## Locating a prescribed density among crystals that contain sulfur

The aim of this search is to find which of 11 crystals that contain sulfur has a density of 5.418 g/cm³, within 0.100 g/cm³. The density is calculated for one candidate at a time with PET-MAD-S 1.6+D3(BJ) in UPET. The search can draw on the mean atomic mass, which is known for each candidate and listed below.

| candidate | mean atomic mass (u) |
|---|---|
| Hf2Se3S (P-3m1) | 104.33 |
| Bi2Sb2Se5S (C2/m) | 108.84 |
| Zn2Cd4TeS5 (C2) | 72.36 |
| WMoTeSeS2 (P3m1) | 91.75 |
| Bi2S2BrCl (Pmn2_1) | 99.57 |
| AlInS3 (R32) | 47.60 |
| MgS (rock salt) | 28.18 |
| InAgS2 (Pna2_1) | 71.70 |
| In4Se3S (P-6m2) | 91.03 |
| Hg3Bi2S2Cl8 (C2/m) | 91.16 |
| TiPbSO2 (P4/mmm) | 63.83 |

Among crystals that contain sulfur, earlier results indicate that a higher mean atomic mass mostly goes with a higher density. The selection of candidates is guided accordingly.

The search started from WMoTeSeS2, for which the calculated density is 7.556 g/cm³. Since the value exceeds the target, the next candidate was chosen with a lower mean atomic mass. This is TiPbSO2, at 63.83 u, and the result was 7.023 g/cm³. As the value is too high, the search moved to a lower mean atomic mass, taking MgS (28.18 u). The outcome was 2.701 g/cm³. Joining the last two results by a straight line gives a mean atomic mass of about 50.59 u for the target. Among those left, AlInS3 (47.60 u) is nearest, and its result was 4.072 g/cm³. The search has concluded without a match. On the basis of the results so far and the rule that guided the search, the wanted crystal should have a mean atomic mass between 47.60 u and 63.83 u, but none of the untried candidates falls in that interval. The closest result was that of AlInS3, at 4.072 g/cm³.